We search 15 crystals of three elements for a crystal whose band gap is 4.976 eV to within 0.100 eV. Each candidate is calculated separately with PBE, using GPAW. The atomic positions and cell shapes had already been relaxed with r2SCAN, not with the method used for these calculations.

The table gives the known mean atomic mass of every candidate.

```
candidate         structure  mean atomic mass (u)
CsSnBr3    cubic perovskite                    98
Zn5Te4Se               Imm2                    92
Nb3AsP2                  C2                    69
Zr4Se5S3                 P1                    71
Ga3InSb4              I-42m                   101
TiMoSi2                Pmm2                    50
Ta3WC2                P-3m1                   125
Si3GeO8                  C2                    24
Al3Sb2As              I-4m2                    67
ZnCO3                  R-3c                    25
TlPd5As              P4/mmm                   116
In5Ag4Au3                Cm                   133
MgTiO3                 P4mm                    24
TiNiO3                  R3c                    31
HfTi3O8                Pmmm                    38
```

Earlier results for crystals of three elements show that those with a higher mean atomic mass mostly have a smaller band gap, and we use this to guide the choice.

1. We start with TlPd5As, which gives 0.000 eV.
2. The result lies below the target, so we pick Si3GeO8, whose mean atomic mass of 24 u is lower. Its result is 4.980 eV.

This matches the target of 4.976 eV within the tolerance, so this crystal is the one we were looking for, found after two runs.